I looked for the biaxial strain in the (0001) plane at which the minimum direct gap of Mg3Sb2 (P-3m1) hits 1.17 eV (tolerance 0.04 eV), using r2SCAN in VASP. Runs are only available at -3, -1.5, 0, +1.5 and +3 %.

At 0 % the result is 1.74 eV.
Too high. With one point the direction is unclear, so a second run at -3 % gives 1.95 eV.
Wrong direction, so next is +1.5 % on the other side: 1.45 eV.
Drawing a straight line through the last two results gives about +4.0 %. At +3 %, the closest setting, the result is 1.15 eV.
That meets the target of 1.17 eV within the tolerance, so no further runs are needed.